For Ta2C (CdI2 type), the pressure is to be found at which the maximum zone-centre phonon frequency without LO shift equals 684.77 cm⁻¹ to within 1.00 cm⁻¹. The question is answered by calculations with LDA, using ABINIT 10.8.3. No settings other than 0, 3, 6 and 9 GPa were considered in the calculations.

A first run is made at 0 GPa. It gives 676.76 cm⁻¹. The extreme setting used first gave too low a value. Consequently, only the settings on one side were left to be tried, and the run with 3 GPa followed, yielding 684.88 cm⁻¹. The target 684.77 cm⁻¹ is thereby reached within the tolerance, and no further runs were made. Interpolation between the runs places the exact value of 684.77 cm⁻¹ at about 2.96 GPa.